Matching a target elastic constant C33 among crystals of space group P4/mmm that contain sulfur

Among 11 crystals of space group P4/mmm that contain sulfur, a crystal with an elastic constant C33 of 124 GPa, within 4 GPa, was sought. Candidates were calculated one after another with PBE in CP2K 2026.2.

Values of the formation energy, taken from earlier calculations, were available for all candidates and are listed below.

| candidate | formation energy (eV/atom) |
|---|---|
| LaSc2S4Cl | −1.98 |
| LaSc2S4Br | −1.92 |
| Ge2SeS | −0.23 |
| LiInS | −0.59 |
| LaSc2S4I | −1.84 |
| CdPtS2 | −0.16 |
| Ti2InS4I | −0.77 |
| YPbPS | −1.08 |
| AlTlSeS | −0.26 |
| Ge4Se3S | −0.24 |
| LaTi2S4I | −1.42 |

The choice of candidates followed earlier results for crystals of space group P4/mmm that contain sulfur, in which a higher formation energy mostly came with a higher elastic constant C33.

The first candidate, LaSc2S4Cl, gave an elastic constant C33 of 76 GPa. A result that low called for a higher formation energy. The next candidate, LaTi2S4I, with a formation energy of −1.42 eV/atom, gave 70 GPa. LaTi2S4I did not follow the expected trend. Its result lay further from the target, showing that more than the formation energy mattered, and the search continued from there. Since the value was below the target, the search moved to a higher formation energy with LiInS, at −0.59 eV/atom, which gave 123 GPa. This crystal met the tolerance, and the search stopped after three runs.